This part records a search among 11 crystals that contain aluminium for a Young's modulus of 291 GPa, within 8 GPa. Each candidate was calculated on its own with PET-OMat-S in UPET 0.3.1.

From earlier calculations I already have the formation energy of every candidate. They are listed here:

```
candidate,structure,formation energy (eV/atom)
Al6Ni3PtRu2,Cm,-0.7365
Al6Sb3As2P,P3m1,-0.2839
AlGaIn4As2P4,C222,-0.2968
V3Al2N,P4_132,-0.6432
YZr2Al3Ni3,Ima2,-0.6397
Zr3Al2W3C4,P3m1,-0.4525
Al5Sb3AsP,R3m,-0.2512
TiAl2Pt,Heusler,-0.6209
Al4NiCu3,Pmmm,-0.3067
Ti3Al2Mo,P-3m1,-0.3584
TiAl5Cu,P4/mmm,-0.2303
```

Earlier results show that, among crystals that contain aluminium, a higher formation energy mostly goes with a lower Young's modulus. This guided which candidate I tried next.

1. The first candidate was TiAl5Cu. Its Young's modulus came out as 112 GPa.
2. Too low. I picked V3Al2N next, with a lower formation energy of -0.6432 eV/atom, and obtained 287 GPa.

The value is close enough to 291 GPa, so this crystal is the one I wanted, found after two runs.